This section seeks, among 8 crystals that contain copper, a crystal whose density equals 5.680 g/cm³ to within 0.200 g/cm³, with each candidate calculated in turn using r2SCAN as implemented in the unnamed plane-wave code.

The mean atomic mass of each candidate is already known and is listed in the table below.

| candidate | structure | mean atomic mass (u) |
|---|---|---|
| TaAlCu | Amm2 | 90.5 |
| AlCu | P4/mmm | 45.3 |
| CuI | wurtzite | 95.2 |
| CuPd2Sn | Pmmm | 98.8 |
| TiCu7 | Fm-3m | 61.6 |
| Li2Cu2NCl | Immm | 31.7 |
| CuGeO2 | P4/nmm | 42.0 |
| Al2CuPt3 | P4/mmm | 117.1 |

Previous results for crystals that contain copper suggest a common trend: where the mean atomic mass is higher, the density is mostly higher as well, and the search draws on this.

The first crystal calculated is TaAlCu, which gives 10.471 g/cm³.

With the value too high, the next choice is AlCu, which has a lower mean atomic mass of 45.3 u and gives 5.789 g/cm³.

This crystal is therefore the one that was sought, and the search ends here.